Finding the pressure that gives LiZnP (half-Heusler) a chosen volume per atom

At what pressure does the volume per atom of LiZnP (half-Heusler) reach 14.505 Å³, to within 0.090 Å³? We answer this with calculations using PBEsol in VASP. We can carry out runs at 0, 4, 8 and 12 GPa and at no other settings.

Starting at 12 GPa, we find 13.378 Å³. So far the value is too low. Physics gives a clear hint here: pressure lowers the volume per atom. Following that hint, we move to 4 GPa and obtain 14.467 Å³. The search is finished, since this value is close enough to 14.505 Å³. It took two runs.